Using EAM in LAMMPS, we search for the shear strain between [001] and [010] at which the mean nearest-neighbour distance of Fe4CoNiPt2 (Amm2) equals 2.455 Å, give or take 0.003 Å. Calculations are available only at 0, +1.8, +3.6 and +5.4 %, so the answer has to be one of these settings.

Starting at 0 %, we find 2.501 Å.
Starting from the end of the range gave a value that was too high. That leaves settings on one side only. With +1.8 % the result is 2.454 Å.
Since this is within the tolerance of the target value, the search is complete after two runs.
Interpolation between the calculated points puts the setting for exactly 2.455 Å at about +1.76 %.